**Which of the films with (001) faces has the wanted work function**

Among 11 films with (001) faces, I looked for one with a work function of 4.32 eV to within 0.05 eV, running PBEsol in GPAW 26.7.0 on one candidate after the other.

The mean nearest-neighbour distance of each candidate is already known from earlier calculations:

| candidate | crystal structure | film | mean nearest-neighbour distance (Å) |
|---|---|---|---|
| TiW2Si2Ge(001) | – | 12 Å, Ti at the surface | 2.6050 |
| Cu6Ag(001) | C2/m | 17.2 Å | 2.5073 |
| AlMoB(001) | Cmcm | 6.2 Å | 2.1520 |
| MnSi(001) | P2_13 | 9.0 Å | 2.3182 |
| Ni3Pd2(001) | Immm | 19.9 Å | 2.4634 |
| Y2SnSb3(001) | – | 9 Å, Y at the surface | 3.0394 |
| NbGaSi2(001) | P2_1 | 15.0 Å | 2.5442 |
| GaAu(001) | Pnma | 9.5 Å | 2.6084 |
| NaTl(001) | Fd-3m | 9.3 Å | 3.2342 |
| CoPt(001) | Pmma | 4.6 Å | 2.5530 |
| Mo(001) | – | 8 Å, Mo at the surface | 2.6348 |

Earlier results for films with (001) faces show that those with a larger mean nearest-neighbour distance mostly have a smaller work function. That guides the choice of the next candidate.

Starting with NaTl(001), the calculated work function is 2.89 eV.

Too low. The next candidate is TiW2Si2Ge(001), whose mean nearest-neighbour distance is smaller at 2.6050 Å, and it gives 3.40 eV.

That is too low, so the next pick has a smaller mean nearest-neighbour distance: AlMoB(001), with 2.1520 Å. It gives 4.48 eV.

A straight line through the last two results puts the target at a mean nearest-neighbour distance of about 2.2191 Å. Of the remaining candidates, MnSi(001) comes closest with 2.3182 Å, and it gives 4.36 eV.

This is close enough to 4.32 eV, and the search ends here after four runs.